The aim is to find the share of S replaced by Se at which the lattice parameter a of WS2 (R3m) reaches 3.2184 Å, within 0.0030 Å. Calculations with GFN1-xTB in tblite are used to answer this. Only the settings 0, 25, 50 and 75 % were available for the runs.

A first calculation at 75 % returns 3.2603 Å.

The opening run sat at one end of the available settings, and the value it produced was too high. The remaining candidates all lie on one side, so 50 % comes next. Its result is 3.2364 Å.

A straight line through the last two runs reaches the target at about 31 %. The nearest available setting is 25 %, which gives 3.2167 Å.

The value is close enough to the target, and the search ends after three runs.